### Which of the crystals of two elements has the wanted Young's modulus

Among 12 crystals of two elements, we looked for one with a Young's modulus of 51.47 GPa, within 5.00 GPa. The Young's modulus was calculated with SevenNet-0 in SevenNet 0.13.0, candidate by candidate. Earlier calculations gave the mean nearest-neighbour distance of each candidate. The table lists them.

```
candidate,structure,mean nearest-neighbour distance (Å)
NbN,wurtzite,1.97
Tl2O3,R-3c,2.25
Si5Sn3,R3,2.49
Cu5Pt3,P-6m2,2.44
Si7C3,Imm2,1.99
NiGe,CsCl type,2.55
Ga2O3,R-3,1.94
Zr3Ga,Cu3Au type,3.08
PdSe2,Pa-3,2.54
Ge3As4,P6_3,2.49
GaIr,CsCl type,2.65
CrAu3,Cu3Au type,2.91
```

Among crystals of two elements, a larger mean nearest-neighbour distance had mostly gone with a lower Young's modulus in earlier results. We used this to choose. First came Ga2O3. Its Young's modulus was 184.39 GPa. The result was above the target. We chose GaIr, whose mean nearest-neighbour distance was larger at 2.65 Å. It gave 54.25 GPa. This crystal met the target of 51.47 GPa. The search ended.